The aim was to find which of 13 crystals of space group I4/mmm has a density of 3.975 g/cm³ to within 0.500 g/cm³. Candidates were calculated one after another with GPAW at the LDA level.

The following table gives the known mean atomic mass for each candidate.

```
candidate  mean atomic mass (u)
SrAl4                        39
Co3NiSi8                     38
Li2NiH4                      11
BaAl4                        49
SrAl2Ag2                     71
MnGaNi2                      61
CaCu2Si2                     45
Al2Os                        81
TiH2                         17
VMo2                         81
VSi2                         36
NbW2                        154
TaW2                        183
```

Among crystals of space group I4/mmm, a higher mean atomic mass has been found in earlier results to go mostly with a higher density, and the selection was guided accordingly.

The search was started with Al2Os, giving 10.018 g/cm³.

Since the value exceeded the target, Li2NiH4, with a lower mean atomic mass of 11 u, was calculated next, yielding 2.361 g/cm³.

According to a linear estimate, the target corresponded to a mean atomic mass of about 26 u. The next candidate was TiH2 (17 u), which gave 4.054 g/cm³.

Agreement within the tolerance was thereby obtained, and the search among the crystals was ended after three runs.